Finding the share of Mg replaced by Au at which Mg5ZnO6 (C2/m) reaches a target gap between filled and empty levels

At which share of Mg replaced by Au does the gap between filled and empty levels of Mg5ZnO6 (C2/m) come to 3.58 eV, within 0.20 eV? This was determined from PBE calculations in SIESTA. Prior to these calculations, all structures were relaxed with PBEsol. Only the settings 0, 6.67, 10 and 20 % are accessible in the present set of runs.

The first run, at 10 %, gives 0.19 eV.

Being too low, the result alone does not indicate the way to go, so we tried 0 % next and obtained 3.65 eV.

This lies within the tolerance, and the search for 3.58 eV ended after two runs.

The interpolated setting for exactly 3.58 eV is about 0.20 %.